This section describes a search for the biaxial strain in the (0001) plane that brings the density of HfS2 (CdI2 type) to 6.612 g/cm³, within 0.020 g/cm³. All runs use LDA in GPAW. Runs can be carried out at -3.6, -2.4, -1.2 and 0 % only.

The first run, at 0 %, gives 6.482 g/cm³. With the value too low, the relation that stretching a crystal usually lowers its density determines the side on which to continue. The run at -2.4 % returns 6.754 g/cm³.

The straight line through the two latest results crosses the target at about -1.1 %. Accordingly, the next run is made at -1.2 %, the closest available setting. It gives 6.614 g/cm³. As this lies within the tolerance, the search terminates here.